**Control of band gap in K2TaNbO6 (Pm) by biaxial strain in the (001) plane**

This section searches for the biaxial strain in the (001) plane that gives K2TaNbO6 (Pm) a band gap of 3.644 eV, with a tolerance of 0.008 eV. All runs use HSE06@PBE, as implemented in GPAW 26.7.0. Before these calculations, all structures had been relaxed with PBEsol. Calculations are available only at -2.25, -1.5, -0.75 and 0 %.

The search begins at 0 %, with a result of 3.818 eV. The value from the first run, at the end of the range, is too high. The search therefore continues on the one remaining side with -1.5 %, which yields 3.681 eV.

A linear estimate from the last two runs places the target near -1.91 %. The closest setting that can be run is -2.25 %, and it gives 3.649 eV. With this result inside the tolerance, the search is complete after three runs.